Search among crystals with the rock-salt structure for a specified Debye temperature

The task is to find, among 8 crystals with the rock-salt structure, one whose Debye temperature equals 610.1 K within 20.0 K. Each candidate is calculated in turn with SIESTA at the AM05 level.

Earlier calculations have given the volume per atom for every candidate. These values are collected below.

```
candidate  volume per atom (Å³)
YBi                        30.5
SrO                        17.1
MgO                         9.6
YAs                        23.9
YS                         20.4
BaO                        21.2
CaO                        13.7
SnTe                       31.9
```

The choice is guided by earlier results for crystals with the rock-salt structure, in which the Debye temperature is mostly lower where the volume per atom is larger. A first calculation is made for SrO, giving 449.6 K. The value falls short of the target. Next, MgO is chosen for its smaller volume per atom (9.6 Å³), and 920.0 K is obtained. A straight line through the last two results puts the target at a volume per atom of about 14.5 Å³. Of the remaining candidates, CaO comes nearest (13.7 Å³) and gives 670.2 K. On the basis of the results obtained and the rule by which the search was guided, the wanted crystal is expected to have a volume per atom between 13.7 Å³ and 17.1 Å³. No untried candidate falls within this range, and the search is therefore closed without a match. The closest result, 670.2 K, was obtained for CaO.